Using PBEsol in GPAW, we look for the strain along [010] under uniaxial stress that brings the band gap of ZrHfTi2O8 (C222) to 2.30 eV, with a tolerance of 0.01 eV. The structures used here come from an earlier relaxation with r2SCAN. The available settings are limited to -3, -1.5, 0, +1.5 and +3 %.

The first run, at 0 %, gives 2.25 eV. Too low so far. To see which way the value moves, we make a second run at −1.5 %, which gives 2.19 eV. Drawing a straight line through the last two results, we expect the target near +1.2 %. We take the closest available setting, +1.5 %, and get 2.30 eV. This lies within the tolerance around the target of 2.30 eV, and the search stops after three runs.